The mean nearest-neighbour distance of ZrHfO4 (P-4m2) should come to 2.0649 Å, give or take 0.0020 Å. We vary the biaxial strain in the (001) plane and compute the mean nearest-neighbour distance with LDA in GPAW 26.7.0. The search is limited to 0, +0.8, +1.6 and +2.4 %. Runs at other settings are not possible.

Starting at 0 % yields 2.0540 Å. So far the result is too low. We know that stretching a crystal usually moves its atoms apart. This points to +1.6 %, which gives 2.0693 Å. The linear estimate is about +1.14 %. We use +0.8 %, the nearest setting, and obtain 2.0617 Å. The search ends without a match. The target of 2.0649 Å falls between the results for +0.8 % and +1.6 %, but both miss the tolerance. +0.8 % comes closest, at 2.0617 Å. Linear interpolation gives about +1.14 % for the target.

The table below lists all runs in the order they were made.

```
strain (%)  mean nearest-neighbour distance (Å)
0                                        2.0540
1.6                                      2.0693
0.8                                      2.0617
```